## Data on Sc3CoC4 (Immm): thickness of a film with (100) faces and the resulting density of states near the Fermi level

At which thickness of a film with (100) faces does the density of states near the Fermi level of Sc3CoC4 (Immm) come to 0.88 states/eV per atom, within 0.01 states/eV per atom? Calculations with PBEsol in VASP are used to answer this. Calculations are available only at the following settings: 3.4, 5.1, 6.8 and 8.5 Å.

The first setting tried is 6.8 Å, and the value there is 0.75 states/eV per atom.
Too low so far. To find out which way to move, a second run is made at 3.4 Å, and it yields 0.90 states/eV per atom.
With the target bracketed by 3.4 Å and 6.8 Å, the next setting is 5.1 Å, which lies between them. The value there is 0.88 states/eV per atom.
This is within the tolerance, and the search ends after three runs.